**A screen of crystals of the Cu3Au type for a given volume per atom**

Here we have 11 crystals of the Cu3Au type. We want one whose volume per atom is 13.45 Å³, give or take 0.50 Å³. The runs use PBE in VASP 6.6.1, one candidate at a time. We start from the mean atomic mass, which is known for all candidates:

```
candidate  mean atomic mass (u)
ZnMo3                     88.31
CuSi3                     36.95
Cu3I                      79.38
Y3Rh                      92.41
NiSi3                     35.74
Ta3N                     139.21
HfO3                      56.62
Rb3Ir                    112.16
Y3As                      85.41
BiAs3                    108.44
Hf3Co                    148.60
```

For crystals of the Cu3Au type, earlier results link mean atomic mass and volume per atom. Where the mean atomic mass is higher, the volume per atom is mostly larger too. This helps us pick candidates.

We start with Hf3Co. The result is 19.03 Å³.

The value is above the target. Next comes Rb3Ir, whose mean atomic mass is lower at 112.16 u. The result is 38.67 Å³.

The result for Rb3Ir moved away from the target, against the rule of thumb. So the mean atomic mass is not all that counts. We continue the search. A lower mean atomic mass is sought in the next candidate because the last result lies above the target. This leads to NiSi3, with 35.74 u, which gives 13.12 Å³.

So this is the crystal we were looking for.